The task is to find, among 11 crystals that contain gallium, one with a transverse speed of sound of 2.5 km/s to within 0.1 km/s. Candidates are calculated one by one with MACE-MPA-0+D3(BJ) in MACE 0.3.16.

Each candidate's mean atomic mass, known beforehand, is given in the table below.

```
candidate            mean atomic mass (u)
Ga4SbAsP2 (P-42m)                   67.19
Mg2Zn4Ga3InO12 (Pm)                 37.55
Zn2Al3GaO8 (Cm)                     29.24
AlGa2InO6 (Cm)                      37.72
Mg2Zn4GaIn3O12 (Pm)                 41.65
Al2Ga2Sb3P (Pm)                     73.71
Ga3AsP2 (I-4m2)                     57.67
YAlGa2N4 (Cmm2)                     38.92
GaIn4As5 (Imm2)                     90.36
AlGa3In2N6 (Cm)                     45.82
YGaIn2O6 (R3)                       48.43
```

Within crystals that contain gallium, earlier work shows that a lower transverse speed of sound is mostly found together with a higher mean atomic mass, and candidates are chosen accordingly. The search begins with Zn2Al3GaO8, which gives 3.8 km/s. The value lies above the target, so Ga4SbAsP2, whose mean atomic mass of 67.19 u is higher, is calculated next, giving 2.8 km/s. A straight line through the last two results puts the target at a mean atomic mass of about 78.57 u. Of the candidates left, Al2Ga2Sb3P comes nearest (73.71 u), and it gives 2.5 km/s. The result falls within the tolerance of the target, so this is the crystal being sought.